The question was which biaxial strain in its plane brings the film height of Sb2Te3 (single layer) to 7.15 Å, give or take 0.04 Å. I answered it with CHGNet 0.3.0 runs in the chgnet package. The calculations can only be done at -3, -1.5, 0, +1.5 and +3 %, so those are the values to pick from.

The starting point was -3 %, which gave 7.77 Å. My first run was at an end of the range. The value came out too high. That leaves settings on one side only, so I moved to -1.5 %. It gives 7.59 Å.

A straight line through the last two runs reaches the target at about +2.2 %. The nearest available setting is +1.5 %. It gave 7.23 Å. Right direction, not far enough. I moved on to +3 %, and got 7.01 Å. The search ends without a match. The target of 7.15 Å lies between the results for +1.5 % and +3 %, which are neighbouring settings. Both miss the tolerance. +1.5 % comes closest, with 7.23 Å. A line between the two points gives about +2.0 %.